# Which of the crystals of space group Cmmm that contain silicon has the required Fermi velocity?

Among 8 crystals of space group Cmmm that contain silicon, which one has a Fermi velocity equal to 4.289 ×10⁵ m/s, to within 0.100 ×10⁵ m/s? We answer this by calculating the Fermi velocity of candidates in turn, using LDA in FLEUR. It should be borne in mind that the atomic positions and cell shapes come from a prior relaxation with PBE. The mean atomic mass of each candidate is already known and is given in the table below.

```
candidate  mean atomic mass (u)
HfSi                      103.3
ZrSi                       59.7
HfTaSi2                   103.9
TaNbSi2                    82.5
TaSi                      104.5
VSi                        39.5
ZrTaSi2                    82.1
TaVSi2                     72.0
```

We are guided by earlier results for crystals of space group Cmmm that contain silicon: within this group, a higher mean atomic mass mostly goes with a higher Fermi velocity. Starting with ZrTaSi2, the calculation gives 5.013 ×10⁵ m/s. Since the value is too high, we choose TaVSi2, with a lower mean atomic mass of 72.0 u, and obtain 5.114 ×10⁵ m/s. With TaVSi2 the value has moved the wrong way, which shows that the mean atomic mass is not the only factor. We carry on with the search. Since the value is too high, we choose ZrSi, with a lower mean atomic mass of 59.7 u, and obtain 4.271 ×10⁵ m/s. So this is the crystal we were seeking, and no further candidates need be examined.